### Finding the strain along [001] under uniaxial stress at which ScGaO3 (Pnma) reaches a target band gap

Here the strain along [001] under uniaxial stress is varied until the band gap of ScGaO3 (Pnma) comes to 4.769 eV, allowing 0.009 eV either way. Each run is an r2SCAN calculation in VASP 6.6.1. All structures used here come from an earlier relaxation with PBE. The set of settings is fixed at -1.5, -0.75, 0, +0.75 and +1.5 %, and runs outside that set are not possible.

I started at +0.75 %, which gives 4.721 eV. The value is below the target. With only one point the direction is unknown, so I tried -0.75 % next, which gives 4.815 eV. A linear estimate based on the last two runs suggests -0.02 %. The closest setting is 0 %, and the calculation there gives 4.770 eV. That counts as a match for the target, and the search is finished after three runs.